The task is to find the pressure that brings the lattice parameter a of TiNiGe (half-Heusler) to 5.592 Å within 0.006 Å. I use PBEsol in VASP for each run. The settings available to me are 0, 3, 6 and 12 GPa, and nothing in between.

A first run at 6 GPa yields 5.527 Å.

So far the value is too low. From physics, pressure usually shortens the lattice parameters. I therefore continue with 0 GPa, and the result is 5.592 Å.

The result lies within the tolerance, and I end the search.